# Screening crystals that contain molybdenum for a specified mean nearest-neighbour distance

This record addresses the following question: which of 14 crystals that contain molybdenum has a mean nearest-neighbour distance of 2.713 Å, within 0.020 Å? The mean nearest-neighbour distance is calculated for one candidate at a time with rev-vdW-DF2 in VASP 6.6.1. The following table gives the known mean atomic mass for all candidates.

| candidate | structure | mean atomic mass (u) |
|---|---|---|
| Hg2MoO4 | P2_1/c | 80.2 |
| NbMo2Te4Se2 | P3m1 | 105.9 |
| WMoBi2I2 | P-6m2 | 158.6 |
| TiMoSnS6 | Cm | 50.5 |
| MoAsI | P-6m2 | 99.3 |
| WMoS4 | Cc | 68.0 |
| Mo4Te2Se3S3 | P3m1 | 81.0 |
| Nb2Mo2CN3 | P3m1 | 54.0 |
| Mo4Te3Se4S | Pm | 92.9 |
| W2Mo2Te7Se | Pm | 127.6 |
| ReMoTe4 | C2/m | 132.1 |
| ZrMoTe3Se | Pm | 108.2 |
| WMo3S8 | P-6m2 | 60.7 |
| MoCl3 | C2/m | 50.6 |

Among crystals that contain molybdenum, a higher mean atomic mass has mostly gone with a larger mean nearest-neighbour distance in earlier results, and the search uses this as a guide. The search starts with Mo4Te3Se4S, which gives 2.557 Å. Too low, so the search moves to a higher mean atomic mass. ZrMoTe3Se, with 108.2 u, gives 2.716 Å. With this result the target of 2.713 Å is met within the tolerance, and this crystal is therefore the answer.